**Hf3SeS5 (single layer): adjusting the biaxial strain in its plane to set the ionisation energy**

The task is to find the biaxial strain in its plane that gives Hf3SeS5 (single layer) an ionisation energy of 6.181 eV within 0.009 eV. Each run is an RPBE calculation in GPAW. We can run the calculations at -0.75, 0, +0.75 and +1.5 % and at no other setting.

The first run, at 0 %, gives 6.245 eV. Too high, and one result says nothing about the direction. The next run, at +0.75 %, gives 6.303 eV. Drawing a straight line through the last two results gives roughly -0.83 %. The next run is at -0.75 %, the nearest available setting, and gives 6.184 eV. The value is acceptably close to 6.181 eV, so no further runs are needed.